The aim is to find, among 9 crystals of space group P6_3cm, one with a maximum atomic spin moment of 2.3 μB (tolerance 0.1 μB). Each candidate is calculated in turn with PBE in VASP. From earlier calculations, the candidates have the following volumes per atom:

\begin{tabular}{lr}
\hline
candidate & volume per atom (Å³) \\
\hline
Mg2MnNi & 16.3 \\
Mg2MnCo & 16.1 \\
Li8CoO6 & 9.6 \\
Mg2ScNi & 18.6 \\
LuFeO3 & 12.0 \\
Mg8Fe3Sn & 19.5 \\
Y2InFe & 23.1 \\
Li8CoS6 & 17.8 \\
Sc2ZnNi & 17.6 \\
\hline
\end{tabular}

The choice is guided by earlier results for crystals of space group P6_3cm: where the volume per atom is larger, the maximum atomic spin moment is mostly smaller. We start with Mg2ScNi, which gives 0.0 μB. Too low. Next is LuFeO3, with the smaller volume per atom of 12.0 Å³, giving 3.5 μB. Since the value is too high, we pick Mg2MnCo with its larger volume per atom (16.1 Å³) and obtain 3.3 μB. Above the target, hence Li8CoS6 next, whose volume per atom of 17.8 Å³ is larger. Result: 2.4 μB. The result is within tolerance, so this is the crystal sought, and the search ends after four runs.